Target: a lattice parameter b of 6.483 Å for SnSiO4 (Cmmm), within 0.005 Å. Setting varied: share of O replaced by N. Method: r2SCAN in VASP. The data set covers 0, 6.25, 12.5 and 25 % and no other settings.

The search begins at 25 %, with a result of 6.528 Å. At the end setting of the first run, the value was too high. So the search can only move one way. 6.25 % comes next, with a result of 6.454 Å. Drawing a straight line through the last two results puts the target near 13.6 %. The closest setting we can use is 12.5 %. The result is 6.482 Å. This matches the target of 6.483 Å within the tolerance. The search stops after three runs.

Each run described above appears in the table below, in order.

| share replaced (%) | b (Å) |
|---|---|
| 25 | 6.528 |
| 6.25 | 6.454 |
| 12.5 | 6.482 |